Finding the share of Ge replaced by Si that gives GeC (rock salt) a desired mean nearest-neighbour distance

At which share of Ge replaced by Si does the mean nearest-neighbour distance of GeC (rock salt) come to 2.02 Å, within 0.01 Å? We settle this by calculations with r2SCAN+rVV10 in VASP 6.6.1. Calculations are available only at the following settings: 0, 25, 50, 75 and 100 %.

The first run, at 75 %, gives 2.06 Å. The value is above the target, but a single run does not show the direction, so we try 50 % next and obtain 2.10 Å. Drawing a straight line through the two most recent results, the target lies at roughly 100 %. At the nearest setting, 100 %, the result is 2.01 Å. This is close enough to 2.02 Å to end the search, which took three runs in total.